How we set the strain normal to the plane of Cd5Hg3Te8 (Pm) by changing the biaxial strain in the (010) plane

The question was at which biaxial strain in the (010) plane the strain normal to the plane of Cd5Hg3Te8 (Pm) would reach 3.378 %, within 0.300 %, and we answered it with LDA calculations in VASP 6.6.1. Only the settings -3, -1.5, +1.5 and +3 % are admissible for the calculations.

The first run, at +3 %, gave -2.884 %. At this point the value was too low. We knew that a crystal that is stretched in a plane usually gets thinner across it, so we moved to +1.5 %, which gave -1.532 %. The linear estimate from the last two runs put the target at about -3.9 %, so we went to -3 %, the nearest available setting. That gave 3.512 %. This result was close enough to the target of 3.378 %, and the search ended after three runs.